At what thickness of a film with (111) faces does the work function of Al3Rh (Cu3Au type) reach 4.37 eV, within 0.02 eV? Calculations with PBEsol in Quantum ESPRESSO answer this. Each run must use one of the listed settings. These are 4.4, 8.9, 13.3 and 17.7 Å.

The first run, at 17.7 Å, gives 4.34 eV.

Because the first run sat at the end of the range and came out too low, only one side can be searched. 8.9 Å is tried next. It yields 4.44 eV.

Results at 8.9 Å and 17.7 Å bracket the target. We try 13.3 Å, which lies between them, and get 4.38 eV.

Close enough. The target of 4.37 eV is reached, and the search ends after three runs.